The aim is to find the biaxial strain in the (0001) plane at which TiWSiC (R3m) has a density of states near the Fermi level of 0.584 states/eV per atom, to within 0.009 states/eV per atom. Calculations use rSCAN in VASP 6.6.1. All structures had first been relaxed using r2SCAN. Calculations can be done at -2.4, -1.2, 0, +1.2 and +2.4 % only.

The search begins at 0 %, which gives 0.702 states/eV per atom. The value is too high, and the direction is not yet known. A run at -2.4 % gives 0.772 states/eV per atom. That moved away from the target. We switch to +1.2 % and get 0.652 states/eV per atom. A linear estimate from the last two runs puts the target near +3.2 %. We run at +2.4 %, the closest setting, and get 0.589 states/eV per atom. The target is met within the tolerance, and the search is complete.